The target is a band gap of 5.393 eV, within 0.200 eV, among 11 crystals that contain silicon. The band gap is obtained for one candidate at a time from optB88-vdW calculations in SIESTA 5.4.2. The calculations were performed on structures relaxed beforehand with PBE.

Prior to the search, the mean atomic mass of each candidate is known. These values are given below.

```
candidate	structure	mean atomic mass (u)
Si4Ge3C	Pm	42.78
HfSiC2	P3m1	57.65
SiGeO4	C222_1	27.45
SiGeN2O	Cc	28.95
Zr2Ni2PtRuSi4	C222	70.83
Si2GeC3	P3m1	27.47
Co2NiSi6	I4/mmm	38.34
Al2SiO5	C2/c	20.26
Si5PbC6	P3m1	34.97
YNbBe2Si2	P-3m1	42.67
WSi2	I4/mmm	80.00
```

Within crystals that contain silicon, earlier results show a smaller band gap mostly accompanying a higher mean atomic mass, which guides the selection.

For Si4Ge3C, the first candidate, the calculated band gap is 0.000 eV. Since the value is too low, a candidate with a lower mean atomic mass follows, namely Al2SiO5 with 20.26 u. The calculation gives 5.491 eV. This identifies the crystal sought, after two runs.